We want the strain along [11-20] under uniaxial stress at which Sb2TeSe2 (R-3m) has a volume per atom of 27.378 Å³, give or take 0.020 Å³. To find it we run LDA calculations with CP2K. Now, runs can be done at -2, -1, 0, +1 and +2 %, but not at any other setting.

Our opening run at +2 % yields 27.474 Å³.

What we have so far is too high. Physics helps here: stretching a crystal usually gives it more volume. Following that, the next setting is +1 %, and it gives 27.387 Å³.

That result is within the tolerance, and the search ends.